**ZrRuN2 (R-3m): finding the shear strain between [0001] and [1-100] that gives the wanted minimum optical phonon frequency**

The task: find the shear strain between [0001] and [1-100] at which ZrRuN2 (R-3m) has a minimum optical phonon frequency of 126 cm⁻¹, within 1 cm⁻¹. We use PBEsol in Quantum ESPRESSO for each run. Only a fixed set of settings can be run: 0, +1.2, +2.4 and +3.6 %.

The first try is at 0 %, and it gives 129 cm⁻¹. The first run sat at one end of the settings, and the value was too high. There is nowhere to go but the other way. So the next run uses +1.2 %, which gives 126 cm⁻¹. That is within the tolerance, so the search stops here.